The task is to find the thickness of a film with (100) faces at which InHO2 (Pmn2_1) has a surface energy of 1.550 J/m², within 0.005 J/m². The calculations use r2SCAN+rVV10 in the unnamed plane-wave code. Results can be obtained at 6.7, 10, 13.3 and 16.7 Å only.

The search starts at 13.3 Å. The result is 1.573 J/m².

The result lies above the target. The direction is not yet known from a single run. A second run at 16.7 Å gives 1.581 J/m².

The step went the wrong way. Next is 10 Å, on the opposite side. It gives 1.550 J/m².

The result is close enough to the target. No further runs are needed.